Finding the shear strain between [110] and [001] that gives CaF2 (fluorite) a chosen mean nearest-neighbour distance

The aim here is a mean nearest-neighbour distance of 2.377 Å for CaF2 (fluorite), to within 0.001 Å, by adjusting the shear strain between [110] and [001]. Each trial is a calculation with SevenNet-l3i5 in SevenNet 0.13.0. The calculations can only be carried out at a fixed set of settings, namely 0, +1.12, +2.25 and +3.38 %.

A first calculation at 0 % yields 2.387 Å.
The first run already used a setting at one end of the available range, and its result came out too high. That leaves only settings on one side to try, so the next run uses +2.25 %. It gives 2.368 Å.
If the result changed in a straight line, the target would lie at about +1.2 %. The run at +1.12 %, the nearest available setting, gives 2.377 Å.
The value now falls within the accepted range around the target, so the search is complete after three runs.